# Determination of the strain along [001] under uniaxial stress at which Al3InN4 (Cm) attains a prescribed band gap

The strain along [001] under uniaxial stress at which the band gap of Al3InN4 (Cm) attains 2.25 eV, to within 0.01 eV, is to be determined. For this purpose, calculations are carried out with PBE+D3(BJ) using CP2K. The settings open to calculation are restricted to -1, -0.5, 0, +0.5 and +1 %.

The starting point is 0 %, for which 2.27 eV is found. This exceeds the target, but one run alone does not reveal how the value responds to the setting. A second run at -1 % gives 2.32 eV. If the last two runs are joined by a straight line, the target is reached at about +0.40 %. The nearest setting that can be used is +0.5 %, where the value is 2.25 eV. The deviation from the target of 2.25 eV is within the tolerance, so the search stops here, after three runs in all.